## Selecting from crystals of three elements by density

Among 13 crystals of three elements, we look for a density of 4.06 g/cm³, allowing 0.10 g/cm³. Candidates are calculated one after another with LDA in CP2K 2026.2. The candidates and their known mean atomic mass are as follows.

| candidate | mean atomic mass (u) |
|---|---|
| Si2Ge3Sn (I-4m2) | 65 |
| MgSn3O4 (Amm2) | 56 |
| YGaTl (P-62m) | 121 |
| Zn4Te3Se (P-4m2) | 90 |
| CaMg3Se4 (Cm) | 54 |
| MgVSe2 (C2/m) | 58 |
| HgPbSe2 (P-4m2) | 141 |
| GaAl3N4 (Pm) | 26 |
| SiGe3C2 (P3m1) | 45 |
| CaAgP (P-62m) | 60 |
| In3P2N (I-4m2) | 70 |
| GaIn2Sb3 (Imm2) | 111 |
| Zr5AlSn3 (P6_3/mcm) | 93 |

Earlier results for crystals of three elements show that those with a higher mean atomic mass mostly have a higher density, which guides our choice among them.

Starting with YGaTl, we obtain a density of 9.06 g/cm³. The result is above the target. Next is GaAl3N4, with a lower mean atomic mass of 26 u, giving 4.12 g/cm³. The search ends here, since this crystal is the one that matches 4.06 g/cm³.